## The minimum direct gap of crystals of space group C2 and the search for a target value

Among 11 crystals of space group C2, the aim was to find one with a minimum direct gap of 4.209 eV, within 0.200 eV. Each candidate was calculated separately with mBJ in VASP. Before these calculations, all structures had been relaxed with r2SCAN.

For all candidates, the mean atomic mass was already available, as shown in the table.

```
candidate    mean atomic mass (u)
Y2TaNbO8                    48.30
WSnO5                       54.65
Mg3Zn3Al4N8                 27.17
V2Pb3O8                     65.50
K2GePbO4                    52.75
CaAlInTe2S2                 71.60
Lu3Y3Ta2O14                 62.61
Si2CO6                      18.24
AlInHgTe2S2                 94.53
Al2GaIn5Se8                 83.10
AlIn3Sb2As2                 95.60
```

The choice was guided by earlier results for crystals of space group C2, in which a higher mean atomic mass was mostly found together with a smaller minimum direct gap.

1. The first calculation was for Al2GaIn5Se8, and the result was 0.554 eV.
2. The value was too low. The next candidate therefore had a lower mean atomic mass: Y2TaNbO8, with 48.30 u, which gave 4.718 eV.
3. The last two results, joined by a straight line, pointed to a mean atomic mass of about 52.55 u. The next candidate was therefore K2GePbO4, with 52.75 u, and it gave 4.306 eV.

The search finished with K2GePbO4, whose result of 4.306 eV met the target after three runs.